# Which of the crystals that contain silver has the maximum zone-centre phonon frequency without LO shift we are after?

Here we search for a maximum zone-centre phonon frequency without LO shift of 436.60 cm⁻¹, within 10.00 cm⁻¹, among 15 crystals that contain silver. Candidates are calculated one at a time with PBE in VASP 6.6.1.

For each candidate, the mean nearest-neighbour distance is known from earlier calculations, as shown in the table.

```json
[
  {"candidate": "ScAgPBr", "structure": "R3m", "mean nearest-neighbour distance (Å)": 2.619},
  {"candidate": "AlAgTe2", "structure": "I-42d", "mean nearest-neighbour distance (Å)": 2.699},
  {"candidate": "LiAgF2", "structure": "P3m1", "mean nearest-neighbour distance (Å)": 1.953},
  {"candidate": "Al4CuAg", "structure": "P4/mmm", "mean nearest-neighbour distance (Å)": 2.540},
  {"candidate": "Sc2AlAg", "structure": "F-43m", "mean nearest-neighbour distance (Å)": 2.955},
  {"candidate": "Nb3Ag", "structure": "Cu3Au type", "mean nearest-neighbour distance (Å)": 2.946},
  {"candidate": "Cs2CrAgCl6", "structure": "P-3m1", "mean nearest-neighbour distance (Å)": 2.678},
  {"candidate": "AgMo3", "structure": "Pm-3n", "mean nearest-neighbour distance (Å)": 2.595},
  {"candidate": "GaAgSi", "structure": "half-Heusler", "mean nearest-neighbour distance (Å)": 2.647},
  {"candidate": "Li2AgP", "structure": "P6_3/mmc", "mean nearest-neighbour distance (Å)": 2.522},
  {"candidate": "Ag3Hg", "structure": "Cu3Au type", "mean nearest-neighbour distance (Å)": 2.992},
  {"candidate": "SrAgOF", "structure": "P4/nmm", "mean nearest-neighbour distance (Å)": 2.496},
  {"candidate": "InAgS2", "structure": "I-42d", "mean nearest-neighbour distance (Å)": 2.525},
  {"candidate": "AgI", "structure": "zinc blende", "mean nearest-neighbour distance (Å)": 2.868},
  {"candidate": "Al2CuAg", "structure": "Imm2", "mean nearest-neighbour distance (Å)": 2.661}
]
```

We pick candidates with one trend in mind. In earlier results for crystals that contain silver, a larger mean nearest-neighbour distance mostly came with a lower maximum zone-centre phonon frequency without LO shift.

For Sc2AlAg, our first candidate, the calculation gives 244.09 cm⁻¹. Since we are below the target, we move to a smaller mean nearest-neighbour distance and try Li2AgP, with a mean nearest-neighbour distance of 2.522 Å. This gives 435.00 cm⁻¹. This lies within the tolerance of the target, so we have found our crystal.